For Ge (diamond), we search for the biaxial strain in the (001) plane that brings the bulk modulus to 60.11 GPa, accepting any result within 0.80 GPa. All runs use PBEsol in Quantum ESPRESSO. Runs are available at -2, -1, 0, +1 and +2 % and at no other settings.

The search opens with a run at -1 %, which gives 71.59 GPa. The result is higher than wanted. Which way to move is not yet known from one run, so the next calculation is at +1 %. It gives 63.71 GPa.

Drawing a straight line through the last two points puts the target near +1.9 %. We run the closest available setting, +2 %, and obtain 60.05 GPa. This is within the tolerance, so the search is complete.